Zr (fcc): adjusting share of Zr replaced by Al to obtain a required volume per atom

The aim is to find the share of Zr replaced by Al at which Zr (fcc) attains a volume per atom of 16.9 Å³ (tolerance 0.3 Å³). Calculations with PBEsol in VASP 6.6.1 are used to answer this. The runs were restricted to 0, 25, 50, 75 and 100 %, and no other settings can be evaluated.

The first run, at 0 %, gives 22.3 Å³. An extreme setting was used for the first run, and the resulting value exceeded the target. The remaining settings all lie on one side of it. Of these, 25 % came next and gave 20.3 Å³. From the last two runs, a linear estimate puts the target at approximately 68 %. The nearest setting that can be used is 75 %, which gives 16.9 Å³. This lies within the tolerance, and the search ends here.